Using PBEsol in GPAW 26.7.0, we look for the biaxial strain in the (001) plane at which ScAlO3 (C2/m) reaches a strain normal to the plane of 1.1 %, allowing 0.1 % either way. The available settings are -1.6, -0.8, +0.8 and +1.6 %, and no others can be run.

Our first run is at +0.8 %, with a result of -0.5 %. We know that a crystal that is stretched in a plane usually gets thinner across it. With the current value too low, that points toward -0.8 %, which comes out at 0.5 %.

A linear estimate from the last two runs gives about -1.76 %. The nearest setting we can use is -1.6 %, and it gives 1.1 %. That lands within the tolerance, so we are done after three runs.